**Setting biaxial strain in the (001) plane for a target effective hole mass in CsF (rock salt)**

The question is at which biaxial strain in the (001) plane the effective hole mass of CsF (rock salt) reaches 1.87 mₑ, within 0.01 mₑ. Calculations with r2SCAN in VASP answer it. Only the settings -3, -2, -1 and 0 % are available for runs.

The first run, at -2 %, gives 1.77 mₑ.

The target is higher. With one run only, the way to go is unclear. The next run is at -1 %. It gives 1.87 mₑ. This is close enough to the target. No further runs are needed.